Goal: a mean nearest-neighbour distance of 1.6632 Å for LaHO2 (P2_1/m), within 0.0010 Å, by varying the biaxial strain in the (001) plane. All runs use PBEsol in VASP. Each run must use one of the following settings: -4.5, -3, -1.5 and 0 %.

A first run at 0 % yields 1.6806 Å. With the value too high, the search moves toward -3 % because stretching a crystal usually moves its atoms apart. That run gives 1.6639 Å. This is within the tolerance, so the search ends.